### Search over pressure for a target volume per atom in HfSeS (P3m1)

We run VASP with PBE+D3(BJ) at several values of the pressure until the volume per atom of HfSeS (P3m1) lies within 0.1 Å³ of 21.8 Å³. The setup permits runs at 0, 0.5, 1 and 2 GPa. No intermediate or further settings enter the calculation.

We start at 0 GPa and obtain 22.9 Å³. So far the value is too high. We know that pressure lowers the volume per atom. The next run therefore uses 0.5 GPa and returns 22.5 Å³.

Drawing a straight line through the last two results, we expect the target at about 1.38 GPa. The run at 1 GPa, the nearest setting, yields 22.3 Å³. A linear estimate from the last two runs places the target near 2.25 GPa. We run at 2 GPa, the closest setting available, and obtain 21.8 Å³. That meets the tolerance, so no further run is needed.